The question was at which pressure the density of AuSi4 (Ccce) would reach 6.932 g/cm³, within 0.020 g/cm³, and we answered it with PBEsol calculations in VASP. Only the settings 0, 2.5, 5 and 10 GPa are admissible for the calculations.

We started at 0 GPa and got 6.429 g/cm³. At this point the value was too low. We knew that pressure raises the density, so we moved to 5 GPa, which gave 6.693 g/cm³. A straight line through the last two runs reached the target at about 9.5 GPa. The nearest setting available was 10 GPa, and it gave 6.920 g/cm³. That fell inside the tolerance, and we were done after three runs.